We ask at which pressure the density of H2C11OF4 (P-1) reaches 2.18 g/cm³, within 0.02 g/cm³, and answer with PET-MAD-S 1.6+D3(BJ) calculations in UPET. Runs are available at 0, 2, 4 and 6 GPa and at no other setting, so the answer must be one of these.

At 0 GPa, our first run yields 1.96 g/cm³. The value so far is too low. Since pressure raises the density, we move to 4 GPa, which gives 2.31 g/cm³.

A linear estimate from the last two runs points to about 2.5 GPa. We run at 2 GPa, the closest setting we have, and get 2.18 g/cm³. That value lies close enough to the target, 2.18 g/cm³, and we stop after three runs.